How the biaxial strain in the (111) plane changes the band gap of AlF3 (ReO3 type)

The target is a band gap of 7.41 eV for AlF3 (ReO3 type). A deviation of up to 0.01 eV is acceptable. We change the biaxial strain in the (111) plane and calculate with PBEsol in Quantum ESPRESSO 7.5. Keep in mind that only a few settings are available. They are -0.75, 0, +0.75 and +1.5 %.

We begin at 0 %. The first run gives 7.49 eV. We are too high. A single run cannot show the right direction. The second run, at +1.5 %, gives 7.33 eV. The last two runs define a straight line. That line hits the target near +0.75 %. We run at +0.75 %, the nearest setting, and obtain 7.41 eV. This result is within the tolerance. No more runs are needed.